# A search over crystals that contain yttrium for a chosen density

The task is to find, among 11 crystals that contain yttrium, a crystal whose density is 4.93 g/cm³ to within 0.20 g/cm³. Each candidate is calculated in turn with PBE, using GPAW.

We can use the mean atomic mass, which is already known for all candidates, and which the table below lists.

```
candidate,structure,mean atomic mass (u)
YAl2InN4,P3m1,39.21
Y10Si3Ge3,P-62m,74.45
Y3ScO6,R3,40.77
YPd3Ge,P4mm,96.16
YRh2Si2,I4/mmm,70.18
YSc3Al2N6,Cm,30.15
YRu2P2,I4/mmm,70.60
YOs2Si2,I4/mmm,105.11
YAlO3,Pnma,32.78
YInAg,I4mm,103.87
YB4,P4/mbm,26.43
```

We can guide the search with a trend seen in earlier results for crystals that contain yttrium: where the mean atomic mass is higher, the density is mostly higher as well. The calculation for YInAg, our first candidate, yields 7.33 g/cm³. Because the value is above the target, we look for a lower mean atomic mass and take YRh2Si2 (70.18 u). Its result is 7.03 g/cm³. Since we are above the target, the next candidate should have a lower mean atomic mass. We choose Y3ScO6, whose mean atomic mass is 40.77 u, and get 4.87 g/cm³. That makes this crystal the one sought, and no further candidates need to be checked.